## A density target and a screen of crystals that contain oxygen

To find a crystal among 15 crystals that contain oxygen with a density of 5.27 g/cm³ (within 0.10 g/cm³), I calculated candidates one at a time using HSE06 in VASP. Already known for every crystal is the mean atomic mass, given in the table below.

| candidate | mean atomic mass (u) |
|---|---|
| BaO (rock salt) | 77 |
| Sc4CuAg3O8 (R-3m) | 43 |
| BaSrNi2O4 (Amm2) | 51 |
| NaFeBi2O6 (R3) | 59 |
| BaLiCuO2 (P-4m2) | 48 |
| NbAlO4 (P2_12_12) | 31 |
| TaGaO4 (P2/c) | 52 |
| BaSiO3 (cubic perovskite) | 43 |
| ZrTeO (P4/nmm) | 78 |
| BaBiO3 (C2/m) | 79 |
| V2Zn2O7 (C2/m) | 31 |
| KNaNb2O6 (Pmma) | 34 |
| Cs2Sn2O3 (R-3m) | 79 |
| ZnSnO3 (I4/mcm) | 46 |
| HfZn2SnO6 (R3) | 52 |

Earlier results for crystals that contain oxygen show that those with a higher mean atomic mass mostly have a higher density, which helps guide the choice. The first candidate is HfZn2SnO6, and its density comes out as 7.55 g/cm³. To bring the value down, V2Zn2O7 is next, as its mean atomic mass is lower (31 u). The result is 4.14 g/cm³. Drawing a straight line through the last two points, the target sits near a mean atomic mass of 38 u. The closest remaining candidate is KNaNb2O6 at 34 u, which gives 4.62 g/cm³. With the last result too low, Sc4CuAg3O8 follows (mean atomic mass 43 u, which is higher), and it gives 5.27 g/cm³. It falls within the tolerance, so the crystal has been found.